Adjusting the biaxial strain in its plane to reach a target film height in HfTeS (single layer)

The question was at which biaxial strain in its plane the film height of HfTeS (single layer) comes to 3.23 Å, within 0.01 Å. I answered it by calculations with PBE in CP2K. As it stands, we can compute results at -1.2, 0, +1.2 and +2.4 % and at no other settings.

The starting point was 0 %, where the result was 3.19 Å. The result is too low, but a single run cannot indicate the direction. A second run at +2.4 % gave 3.10 Å. Drawing a straight line through the last two results, one arrives at about -1.1 %. The closest setting available is -1.2 %, and it gave 3.23 Å. As this is within the tolerance, no further runs were needed. The search took three runs in total.